# Search among crystals of space group C2/m for a target maximum zone-centre phonon frequency without LO shift

This search determines which of 9 crystals of space group C2/m reaches a maximum zone-centre phonon frequency without LO shift of 307.9 cm⁻¹ within 3.0 cm⁻¹. The maximum zone-centre phonon frequency without LO shift is obtained with EAM in LAMMPS, for one candidate per run.

Each candidate is listed with its mean atomic mass, which does not need to be calculated.

```
candidate  mean atomic mass (u)
Co3Pd4                    86.07
Al7Ni                     30.95
Al2CuAg2                  66.65
Fe6Co                     56.29
NiPd                      82.56
Cu2AgPt                  107.51
FeCo2Pd2                  77.31
Co2NiPt                   92.91
Au3Pd2                   160.75
```

For crystals of space group C2/m, earlier results indicate that mean atomic mass and maximum zone-centre phonon frequency without LO shift mostly move in opposite directions: a higher mean atomic mass goes with a lower maximum zone-centre phonon frequency without LO shift. This relation is used to select candidates. Candidate 1: Cu2AgPt. Calculated maximum zone-centre phonon frequency without LO shift: 239.5 cm⁻¹. To raise the result, FeCo2Pd2 is chosen, whose mean atomic mass is lower (77.31 u). Its value is 255.6 cm⁻¹. The value is too low. Fe6Co, with its lower mean atomic mass of 56.29 u, is calculated next and yields 311.1 cm⁻¹. The two most recent results, on a straight line, reach the target at a mean atomic mass of approximately 57.50 u. Calculated next: Al2CuAg2 (66.65 u), with 271.9 cm⁻¹. The search ends here without a candidate. According to the rule that guided it and the values computed so far, the wanted crystal would have a mean atomic mass from 56.29 u to 66.65 u, and none of the candidates not yet computed lies in that interval. Of the crystals computed, Fe6Co came closest, at 311.1 cm⁻¹.